We want to find the thickness of a film with (100) faces at which the surface energy of TeO2 (P2_12_12_1) comes to 0.547 J/m², to within 0.020 J/m², and use HSE06 calculations in the unnamed code for this purpose. It is worth keeping in mind that the runs are limited to a fixed set of settings, namely 4.3, 6.4, 8.6 and 10.7 Å.

Our first run is at 8.6 Å. It gives 0.471 J/m². The result is too low, but from one point we cannot yet see the direction. A second run at 10.7 Å gives 0.549 J/m². This agrees with the target within the tolerance, which concludes the search.